Among 10 crystals that contain magnesium, I looked for one with an effective electron mass of 1.563 mₑ, within 0.020 mₑ. I calculated the effective electron mass with PBE in SIESTA, one candidate at a time. All structures come from an earlier relaxation with PBEsol, and I used them as they were.

The table below lists the band gap of each candidate, taken from earlier calculations.

```
candidate           band gap (eV)
MgZn2CdO4 (Pm)                0.9
Mg2SiSnN4 (I-4)               2.3
MgGa2O4 (spinel)              3.3
MgCdCu4Si2Se8 (Pm)            0.8
MgZn2CdO4 (P3m1)              0.6
Mg2ZrHfO6 (P4/mmm)            0.7
Mg6ZnO7 (C2/m)                3.8
MgCd3S4 (R3m)                 1.6
MgHf2O5 (Cmcm)                4.9
MgSc4ZnO8 (F-43m)             3.7
```

Among crystals that contain magnesium, the earlier calculations mostly pair a larger band gap with a larger effective electron mass. I applied this rule only to crystals that contain magnesium when choosing the next candidate. I calculated Mg2SiSnN4 first. The result was 0.260 mₑ. The result was below the target, so the next run was MgHf2O5, with its larger band gap of 4.9 eV. It gave 1.570 mₑ. The value is close enough to 1.563 mₑ, so this crystal is the one I wanted, found after two runs.